Screening crystals of space group P3m1 by their bulk modulus

Here we search 9 crystals of space group P3m1 for one with a bulk modulus of 197 GPa, accepting a deviation of 6 GPa. The calculations, made one candidate at a time, use PET-OMat-S in UPET. Before we begin, it is helpful to see the mean nearest-neighbour distance of each candidate. The values in the table come from earlier calculations.

```
candidate    mean nearest-neighbour distance (Å)
HfTa2CrN4                                   1.99
AlGa4InAs6                                  2.51
LaZnAuSb2                                   2.81
Fe6Si3SnPb2                                 2.45
Cd3HgTe3S                                   2.76
Mg3HgTe2S2                                  2.60
Cd4Te2SeS                                   2.71
CuAg2Ir3                                    2.71
Al4In4AsN7                                  2.01
```

Earlier results for crystals of space group P3m1 show that those with a larger mean nearest-neighbour distance mostly have a lower bulk modulus. We use this trend to guide our choice.

1. To begin with, we calculate LaZnAuSb2 and find a bulk modulus of 50 GPa.
2. The result falls short of the target. Following the rule of thumb, we move to a smaller mean nearest-neighbour distance and calculate Al4In4AsN7, whose mean nearest-neighbour distance is 2.01 Å. The result is 125 GPa.
3. We are below the target, so we look for a smaller mean nearest-neighbour distance. The choice falls on HfTa2CrN4, with 1.99 Å, which gives 198 GPa.

This is the crystal we were looking for, and the search ends here after three runs.